**Matching a required lattice parameter a among crystals of space group Pm-3m that contain nitrogen**

Among 11 crystals of space group Pm-3m that contain nitrogen, which one reaches a lattice parameter a of 4.25 Å within 0.01 Å? r2SCAN calculations in the unnamed code test one candidate at a time.

The mean atomic mass of the candidates, known in advance, is listed below.

```
candidate  mean atomic mass (u)
ZrNb3N4                   53.25
Ti3NbN4                   36.57
Zr3NbN4                   52.83
Y3CuN                     68.85
YAl3N4                    28.23
V4N3O                     32.72
ZrW3N4                    87.35
Ti4C3N                    30.19
Zr3InN4                   55.57
Sc3ZrN4                   35.27
ZrV3N4                    37.51
```

Earlier results for crystals of space group Pm-3m that contain nitrogen show that those with a higher mean atomic mass mostly have a larger lattice parameter a. This guides the choice among the candidates.

The search starts with V4N3O, which gives 4.11 Å.

The result is too low. A crystal with a higher mean atomic mass follows, Zr3NbN4 at 52.83 u, and gives 4.54 Å.

A linear estimate from the last two results points to a mean atomic mass of about 39.27 u. The closest remaining candidate is ZrV3N4, at 37.51 u, which gives 4.26 Å.

This crystal meets the target of 4.25 Å within the tolerance and is the one that was looked for.